We sought the biaxial strain in the (0001) plane at which the birefringence of SiO2 (P3_221) reaches 0.015, within 0.001, using PBEsol calculations in Quantum ESPRESSO. Runs are available at -2.4, -1.2, 0, +1.2 and +2.4 % and at no other settings.

At 0 %, the calculated value is 0.010.

This is too low, and since a single run does not indicate which direction to take, a second run was performed at +1.2 %. It gives 0.006.

From the last two runs, a linear estimate puts the target at approximately −1.5 %. At −1.2 %, the closest available setting, the value is 0.015.

This meets the target within the tolerance, and the search is therefore complete.

The following table gives every run mentioned above, in the sequence in which the runs were carried out.

```
strain (%)  birefringence, extraordinary less ordinary index
0                                                      0.010
1.2                                                    0.006
−1.2                                                   0.015
```